Crystals of the Cu3Au type: search by lattice parameter a

This search goes through 13 crystals of the Cu3Au type until one reaches a lattice parameter a of 3.11 Å within 0.06 Å. Calculations use PBE in VASP 6.6.1, one candidate at a time.

Known values of the mean atomic mass for the candidates:

\begin{tabular}{lr}
\hline
candidate & mean atomic mass (u) \\
\hline
Cd3Te & 116.2 \\
Nb3W & 115.6 \\
CoSn3 & 103.8 \\
Sr3Ir & 113.8 \\
Hf3Rh & 159.6 \\
ZrNb3 & 92.5 \\
TiAl3 & 32.2 \\
MoP3 & 47.2 \\
CdTe3 & 123.8 \\
BeGa3 & 54.5 \\
PdB3 & 34.7 \\
AuPd3 & 129.1 \\
FeC3 & 23.0 \\
\hline
\end{tabular}

Previous results for crystals of the Cu3Au type show mean atomic mass and lattice parameter a rising together in most cases, with a higher mean atomic mass usually paired with a larger lattice parameter a. This guides the selection. We start with TiAl3. Its lattice parameter a comes out as 3.98 Å. Since the value is too high, we choose FeC3, whose mean atomic mass is lower at 23.0 u. The result is 3.09 Å. The search therefore ends here, with this crystal as the one sought.